**Crystals of space group Pm-3m that contain bromine: a search by band gap**

Among 12 crystals of space group Pm-3m that contain bromine, which one has a band gap of 5.00 eV, within 0.20 eV? Calculations with HSE06@PBE in GPAW check one candidate at a time. The structures come from an earlier relaxation with PBEsol. For every candidate, the mean atomic mass is already available:

```
candidate  mean atomic mass (u)
K3AgBr4                    68.1
Ag4Br3Cl                   88.3
RbAg3Br4                   91.1
Na4Br3F                    43.8
Rb3NaBr4                   74.9
KNa3Br4                    53.5
K4HBr3                     49.6
Na3AgBr4                   62.1
Na3LiBr4                   49.4
Li4Br3Cl                   37.9
K4Br3F                     51.9
Na4BrCl3                   34.8
```

The rule for crystals of space group Pm-3m that contain bromine is simple. A higher mean atomic mass mostly comes with a smaller band gap. So mean atomic mass guides the search.

We begin with Na4BrCl3 and get 6.13 eV.

The value is too high. A higher mean atomic mass should help, so we try Na3LiBr4 (49.4 u). It gives 5.44 eV.

A straight line through the last two results puts the target at a mean atomic mass of about 58.7 u. Of those left, Na3AgBr4 comes nearest, with 62.1 u. It gives 2.61 eV.

Draw a straight line through the last two results. It meets the target at a mean atomic mass of about 51.4 u. So we try K4Br3F, whose mean atomic mass is 51.9 u. It gives 5.91 eV.

The last two results give a straight line. The target lies at a mean atomic mass of about 54.7 u. Of the candidates left, KNa3Br4 is closest (53.5 u). It gives 5.14 eV.

The result for KNa3Br4 is 5.14 eV. This meets the target of 5.00 eV. The search took five runs.